Which of these 12 crystals that contain aluminium has a band gap of 3.5 eV, within 0.1 eV? I calculated the band gap with G0W0@PBE in VASP, one candidate at a time. Structure relaxation was done earlier with PBE, and I kept those structures here.

For each candidate the mean atomic mass is already known and given here.

\begin{tabular}{lrr}
\hline
candidate & structure & mean atomic mass (u) \\
\hline
Al3BP2N2 & Pm & 23 \\
AlInAsP & R3m & 62 \\
Al4As3P & R3m & 45 \\
AlGa2InO6 & P-3m1 & 38 \\
LaYAlGaO6 & R3 & 42 \\
Ba2NbAlO6 & P4/mmm & 49 \\
GaAlN2 & Pmn2\_1 & 31 \\
Al3GaAs2P2 & R3m & 45 \\
InAlSb2 & R3m & 96 \\
AlN & WC type & 20 \\
AlGaInAs3 & Imm2 & 73 \\
AlGaSbAs & P3m1 & 73 \\
\hline
\end{tabular}

The choice follows a trend seen earlier among crystals that contain aluminium, where a higher mean atomic mass mostly goes with a smaller band gap. The first candidate is AlGaSbAs, and its band gap comes out as 0.8 eV. To bring the value up I chose AlGa2InO6, with a lower mean atomic mass (38 u). It gives 3.5 eV. This is the crystal I was looking for, so the search ends here.